Which of 11 crystals of space group C2 has a band gap of 3.1 eV, within 0.2 eV? To answer this, the band gap was calculated for one candidate at a time with SCAN in VASP 6.6.1. Prior to computing the properties, each structure was relaxed with PBEsol. For each candidate, the known mean atomic mass is given in the following table.

```
candidate   mean atomic mass (u)
ZrHfTi2O8                     41
ZrTiO4                        34
ZrSi2O6                       27
CrSiPb                        96
Si3Pb3N8                      58
Li2TaNbO6                     38
SnPbSeS                      109
Na3LiV4O12                    24
HfSi3Pb2N8                    56
Zr2Hf3SnO2                   109
CrCdSi                        64
```

Since, for crystals of space group C2, a higher mean atomic mass has mostly been found together with a smaller band gap, this trend served as a guide for the choice. Calculation starts with CrSiPb, which gives 0.0 eV. Since the value falls short, a candidate with a lower mean atomic mass comes next. That is HfSi3Pb2N8 (56 u), which gives 0.3 eV. Since the value is below the target, the next choice is Na3LiV4O12, whose mean atomic mass is lower at 24 u. The result is 3.4 eV. From a straight line through the two most recent results, the target corresponds to a mean atomic mass of roughly 27 u. The nearest remaining candidate, ZrSi2O6 (27 u), gives 5.8 eV. Against the expectation from the mean atomic mass, ZrSi2O6 moves the result away from the target, showing that other factors matter as well. As the value is above the target, ZrHfTi2O8 is chosen next for its higher mean atomic mass of 41 u, and it gives 2.9 eV. The search thus ends with this crystal, which meets the target within the tolerance.